## Co2NiRh (Pmm2): finding the strain along [010] under uniaxial stress that gives a chosen density

The task is to find the strain along [010] under uniaxial stress that gives Co2NiRh (Pmm2) a density of 9.90 g/cm³, to within 0.01 g/cm³. The density is calculated with PET-OMat-S in UPET. Only the settings -2.4, -1.2, 0, +1.2 and +2.4 % can be computed.

A first calculation at 0 % gives 9.83 g/cm³.

The value so far is too low. It is known that stretching a crystal usually lowers its density. The next setting is therefore −1.2 %, on the side this points to. It gives 9.90 g/cm³. This value is close enough to the target of 9.90 g/cm³. No further run is needed.